Task: among 11 crystals of space group P3m1, find one with an elastic constant C33 of 89.3 GPa ± 10.0 GPa. Each candidate is calculated separately with PBEsol in VASP.

For every candidate, the mean nearest-neighbour distance is already available from previous calculations and is listed below.

```
candidate	mean nearest-neighbour distance (Å)
NbMoN	2.11
Zn3Te2Se	2.54
Ta3VN2	2.11
CaMg2AsP	2.68
Al6AsP5	2.37
ZnHgTeSe	2.59
Al3CuPt	2.48
ScAlP2	2.41
Rb2KTaNb2O9	2.09
MgCd2Te3	2.80
BaAlSiH	2.14
```

Earlier results for crystals of space group P3m1 show that those with a larger mean nearest-neighbour distance mostly have a lower elastic constant C33. This guides the choice of candidates.

NbMoN comes first and gives 431.1 GPa. Too high, so next comes a crystal with a larger mean nearest-neighbour distance: CaMg2AsP, at 2.68 Å. It gives 93.4 GPa. This is the crystal that was looked for. Total: two runs.